Which of 9 crystals that contain titanium has a maximum zone-centre phonon frequency without LO shift of 311.19 cm⁻¹, to within 20.00 cm⁻¹? To answer this, the maximum zone-centre phonon frequency without LO shift is calculated with PET-OMAD-S in UPET for one candidate at a time. Previous calculations supply the following values of the bulk modulus for the candidates.

```
candidate	structure	bulk modulus (GPa)
TiN	zinc blende	203.7
TiAlIrRu	F-43m	220.7
HfTi2SiC4	P3m1	161.2
Ti2CuRu	P4mm	158.0
ZrTiC2	Pmmn	229.4
TiSi3O8	Cmmm	266.6
Zr2Ti2CN3	R3m	238.3
Ti4Si3Ge	P2/m	126.6
Ti2NbAl5	Pmm2	112.9
```

For crystals that contain titanium, earlier results suggest that a higher bulk modulus usually accompanies a higher maximum zone-centre phonon frequency without LO shift, and the candidates are chosen with this in mind. For ZrTiC2, the first candidate, the calculation yields 680.09 cm⁻¹. Since the value exceeds the target, the next candidate should have a lower bulk modulus. The choice falls on Ti2CuRu (158.0 GPa), which gives 297.63 cm⁻¹. With this value, the crystal meets the target of 311.19 cm⁻¹ and the search is complete after two runs.